**Dependence of the mean nearest-neighbour distance of TaW2N3 (R32) on biaxial strain in the (0001) plane**

The aim is the biaxial strain in the (0001) plane giving TaW2N3 (R32) a mean nearest-neighbour distance of 2.195 Å, within 0.001 Å, found by PBEsol calculations in VASP. Results are available solely for 0, +1, +2 and +3 %.

The search starts at 0 %, with 2.192 Å. The value so far is too low. Since stretching a crystal usually moves its atoms apart, the next run uses +1 %, which gives 2.199 Å. Neither 0 % nor +1 %, adjacent among the available settings, gives a result within the tolerance of the target value, although the target of 2.195 Å lies between them. The best available is 0 %, at 2.192 Å. The straight line joining the two results meets the target at about +0.4 %.